Finding the biaxial strain in the (0001) plane that gives Zr4Al3 (P6/mmm) the wanted in-plane stress

The question for this entry: at which biaxial strain in the (0001) plane does the in-plane stress of Zr4Al3 (P6/mmm) reach -2.7 GPa, within 0.3 GPa? We answer it with CHGNet 0.3.0 calculations in the chgnet package. Runs are possible only at -2.4, -1.2, +1.2 and +2.4 %.

A first calculation at +2.4 % yields 2.9 GPa. The value so far is too high. Since more stretching needs more tensile stress, the next setting to try is +1.2 %, which gives 1.7 GPa. Fitting a straight line to the last two runs gives an estimate of about -3.2 %. We take -2.4 %, as close as we can get, and obtain -2.8 GPa. This is within the tolerance, and the search is complete after three runs.